We wish to determine the pressure that brings the mean nearest-neighbour distance of CuBSe2 (I-42d) to 2.087 Å, to within 0.003 Å. The calculations are made in GPAW with SCAN. The available settings are limited to 0, 3, 6 and 12 GPa, and the answer must be sought among these.

A first calculation is made at 0 GPa. The result is 2.155 Å. Our result is too high, and we use what is known to decide the next step. As pressure usually brings the atoms closer together, the appropriate setting is 6 GPa. With it we obtain 2.118 Å. A straight line through the last two results reaches the target at about 11.0 GPa. The nearest available setting is 12 GPa, which gives 2.089 Å. The value agrees with the target of 2.087 Å within the tolerance, which concludes the search after three runs.